For 16 crystals of space group Amm2 that contain arsenic, the mean nearest-neighbour distance is computed candidate by candidate with PET-OMAD-S in UPET 0.3.1 until one reaches 2.65 Å within 0.03 Å. For guidance, the already known mean atomic mass of the candidates is tabulated below.

| candidate | mean atomic mass (u) |
|---|---|
| Ga5In3As8 | 81 |
| Al2Ga2As3P | 56 |
| B8SbAsP6 | 29 |
| GaIn3Sb3As | 107 |
| B4Sb3As | 60 |
| Al3InAs4 | 62 |
| Al3Ga3As2N4 | 41 |
| Ga4Sb3As | 90 |
| Al2In2Sb3As | 90 |
| In4AsN3 | 72 |
| K4Ag2AsP | 60 |
| Al4AsP3 | 34 |
| Al2In2As3P | 67 |
| GaAl3As4 | 56 |
| In4As3N | 87 |
| Al2In2As3N | 65 |

Previous results for crystals of space group Amm2 that contain arsenic establish a tendency for the mean nearest-neighbour distance to be larger where the mean atomic mass is higher. The search makes use of this. Starting with In4AsN3, the mean nearest-neighbour distance is 2.23 Å. The last value lies below the target. Moving to a higher mean atomic mass, GaIn3Sb3As (107 u) is calculated, and 2.69 Å is obtained. Since the result is too high, the next candidate has a lower mean atomic mass. Al2In2Sb3As, with 90 u, gives 2.63 Å. This crystal is therefore identified as the one sought, and no further candidates are examined.